Here we search 16 crystals that contain tantalum for one with a density of 5.21 g/cm³, with a tolerance of 0.30 g/cm³. Each step is a PBE calculation in CP2K for a single candidate.

Before starting, it helps to list what we already know: the mean atomic mass of every candidate.

```
candidate    structure  mean atomic mass (u)
TiTa3C4          Pm-3m                    80
TaGa2           P6/mmm                   107
TaAlO4          Cmc2_1                    45
Ta3NbN4           Pmm2                    86
TaB2            P6/mmm                    68
TaCrH             Amm2                    78
ScTaAl2O7         Cmmm                    36
TaInC2          P6_3mc                    80
TaRe2           I4/mmm                   184
TiTaWMo           Cmm2                   127
Y2ScTaO7          Cmmm                    47
TiTaCuRu          P4mm                    98
TaSiGe          P3_212                    94
HfTaCo4Ge4        Cmmm                    89
Ta4AsP3             Cm                   111
Ti4TaAl9Mo2       Pmmm                    50
```

Earlier results for crystals that contain tantalum show that those with a higher mean atomic mass mostly have a higher density. We can use this to guide our choice. The first candidate is TaCrH, and its density comes out as 12.09 g/cm³. We are above the target, so we go to ScTaAl2O7, whose mean atomic mass of 36 u is lower. This gives 5.44 g/cm³. This crystal matches the target closely enough, and the search is complete.